The aim of this numerical experiment is to find the pressure at which the volume per atom of Hf2Sn2TeS7 (Cm) reaches 22.68 Å³, within 0.10 Å³, using rev-vdW-DF2 calculations in CP2K 2026.2. Within the present set of calculations, the setting can take only the values 0, 2, 4 and 6 GPa, and values in between are not accessible.

The first run, at 0 GPa, gives 24.67 Å³.

As the current result is too high and pressure lowers the volume per atom, the search continues on the side this indicates, with 4 GPa. That run gives 22.63 Å³. Since this falls inside the tolerance, the search ends, after two runs in total.